To find the biaxial strain in the (111) plane at which Sn4Se3S (Pm-3m) attains a mean nearest-neighbour distance of 3.043 Å, within 0.002 Å, we performed a series of PBE calculations with the unnamed plane-wave code. Since runs are possible only at 0, +1.2, +2.4 and +3.6 %, the answer is restricted to these values.

Starting at 0 %, we obtain 3.002 Å.

It is known that stretching a crystal usually moves its atoms apart. As the current result was too low, this pointed to +2.4 % as the next setting, and the run there gave 3.028 Å.

From a linear estimate through the previous two runs, the target should lie at about +3.8 %. The closest setting that can be used is +3.6 %, and it gives 3.042 Å.

This is close enough to the target of 3.043 Å to fall within the tolerance, which ended the search.

The table below lists all of the runs described above in the order in which they were performed.

| strain (%) | mean nearest-neighbour distance (Å) |
|---|---|
| 0 | 3.002 |
| 2.4 | 3.028 |
| 3.6 | 3.042 |